# Matching a required density among crystals of space group C2/m

Which of 11 crystals of space group C2/m has a density of 13.14 g/cm³, within 0.30 g/cm³? The density is calculated with LDA in SIESTA for one candidate at a time. For all candidates, the mean atomic mass is known beforehand. It is listed below.

| candidate | mean atomic mass (u) |
|---|---|
| LiNbO3 | 29.57 |
| Zn2GeSnO6 | 41.81 |
| ZrHfN2 | 74.43 |
| B3SbN2 | 30.37 |
| NiRuSi4 | 45.35 |
| Hf6C5 | 102.82 |
| YNbO4 | 40.97 |
| YCI | 75.94 |
| Mg2SiGeO6 | 24.53 |
| W2TeS3 | 98.58 |
| MgHgPd2O4 | 62.72 |

Since earlier results for crystals of space group C2/m mostly pair a higher mean atomic mass with a higher density, the candidates are chosen accordingly.

The calculation for the first candidate, Zn2GeSnO6, yields 6.22 g/cm³.

This is too low, so a crystal with a higher mean atomic mass comes next: Hf6C5, with a mean atomic mass of 102.82 u. It gives 13.10 g/cm³.

It is thus the crystal that was looked for.